**Finding the pressure that gives CuI (zinc blende) the wanted mean nearest-neighbour distance**

The goal is a mean nearest-neighbour distance of 2.55 Å for CuI (zinc blende), within 0.01 Å. We change the pressure and calculate the mean nearest-neighbour distance with r2SCAN+D3(BJ), using VASP 6.6.1. Pick the setting from this list: 0, 0.5, 1 and 2 GPa. Other values cannot be run.

The search starts at 0 GPa, with a result of 2.59 Å.
The current value is too high. Because pressure usually brings the atoms closer together, the next setting is 0.5 GPa. This run gives 2.58 Å.
From the last two runs, a straight line points to about 2.00 GPa. We use 2 GPa, the nearest available setting. The result is 2.55 Å.
This is within the tolerance, so the search ends.